## Dependence of the lattice parameter a of Ti (hcp) on pressure

The aim is to find the pressure at which the lattice parameter a of Ti (hcp) reaches 2.87 Å, within 0.01 Å. This is determined by calculations with r2SCAN in GPAW. No settings other than 0, 4, 8, 12 and 16 GPa are accessible in the calculations.

The first run, at 0 GPa, gave 2.93 Å. Because pressure usually shortens the lattice parameters, a result that is too high indicates on which side the next setting lies. 8 GPa was therefore run, giving 2.88 Å. The required value of 2.87 Å is reproduced within the tolerance. No further settings were tried.